## Screening of films that contain nickel for a chosen density of states near the Fermi level

Among 12 films that contain nickel, one with a density of states near the Fermi level of 0.38 states/eV per atom is sought. The tolerance is 0.01 states/eV per atom. Calculations use LDA in VASP 6.6.1 and cover one candidate per run. For each candidate, the mean nearest-neighbour distance was calculated earlier. The table below collects these values.

| candidate | crystal structure | film | mean nearest-neighbour distance (Å) |
|---|---|---|---|
| Ni4Si3Ge(100) | – | 10 Å, Ge at the surface | 2.269 |
| CoNiSi4(11-20) | R-3m | 5.6 Å | 2.276 |
| NiPtSi2(010) | Pmc2_1 | 5.7 Å | 2.285 |
| InNi(10-10) | P6/mmm | 14.8 Å | 2.527 |
| NiCu4(100) | C2/m | 7.1 Å | 2.416 |
| FeNi2Cu(001) | – | 8 Å, Fe at the surface | 2.359 |
| NiSi(001) | Pnma | 13.7 Å | 2.243 |
| Al3NiPd(11-20) | P3m1 | 8.1 Å | 2.426 |
| CoNiSiGe(010) | Pmc2_1 | 5.7 Å | 2.215 |
| MnZn2Ni(110) | P4/mmm | 5.6 Å | 2.428 |
| AlNi(10-11) | P6/mmm | 10.5 Å | 2.364 |
| MnNi2Sb(110) | Heusler | 6.2 Å | 2.489 |

Earlier results cover films that contain nickel. Within this group, the density of states near the Fermi level is mostly higher when the mean nearest-neighbour distance is larger. This trend guides the next choice.

Run 1: NiPtSi2(010). Result: 0.58 states/eV per atom.

The last result is too high. A crystal with a smaller mean nearest-neighbour distance is next. This is NiSi(001), with a mean nearest-neighbour distance of 2.243 Å. It gives 0.38 states/eV per atom.

This is the crystal looked for. The search concludes.